Suppose we want a crystal with an effective electron mass of 1.20 mₑ, give or take 0.03 mₑ, among 14 crystals that contain tin. We calculate the effective electron mass of the candidates one by one with RPBE, using SIESTA. For each candidate, the band gap is known from previous calculations. These values are collected here.

```
candidate,structure,band gap (eV)
NaSnP,P6_3mc,0.608
HfSi2SnO8,Immm,1.824
ZrSi2SnO8,Immm,1.767
Hf2Sn3O10,R-3m,0.678
ZnCd3Sn2Se5S,P3m1,0.564
Si6GeSnO16,C2,3.597
WSnO5,Pmn2_1,1.171
TiSi2SnO8,Pmmm,1.153
Si2GeSnO8,Pmmm,1.197
ZrSnPb2O6,P4mm,2.293
WSnO5,Pm,0.795
Cd3SnSe2S2,P3m1,0.977
ZrSn3S8,R-3m,0.659
ZrTiSn2O6,Amm2,1.721
```

Earlier results for crystals that contain tin show that those with a larger band gap mostly have a larger effective electron mass. We used this to guide our choice of candidates.

We start with Cd3SnSe2S2. Its effective electron mass is 0.25 mₑ.

The result is below the target. Following the rule of thumb, we turn to a larger band gap and try Si6GeSnO16 (3.597 eV), which gives 1.18 mₑ.

This crystal fulfils the target of 1.20 mₑ. It is the one we were looking for, found after two runs.